## Finding the biaxial strain in the (0001) plane that gives MgTiBi2O6 (R-3) a target volume per atom

I searched for the biaxial strain in the (0001) plane that gives MgTiBi2O6 (R-3) a volume per atom of 12.41 Å³, accepting a deviation of 0.01 Å³. All runs used PBEsol with VASP. Calculations can only be run at the following settings: 0, +0.5, +1 and +1.5 %.

At 0 %, the calculation gives 12.22 Å³.

At this point the result is too low. It is known that stretching a crystal usually gives it more volume, so the search moves to +1 %. This gives 12.41 Å³.

This meets the target within the tolerance. The search is complete after two runs.